We determine the strain along [001] under uniaxial stress at which the volume per atom of Fe5SiB2 (I4/mcm) reaches 9.752 Å³, within 0.005 Å³, using PET-OMat-S calculations in UPET. Calculations are available only at -0.75, 0, +0.75 and +1.5 %.

Starting at 0 %, we obtain 9.690 Å³. It is known that stretching a crystal usually gives it more volume. As the result was too low, the search moved to +0.75 % and obtained 9.723 Å³. The linear estimate from the last two runs places the target near +1.41 %. We run at +1.5 %, the closest available setting, and obtain 9.755 Å³. This result lies within the tolerance, which ends the search after three runs.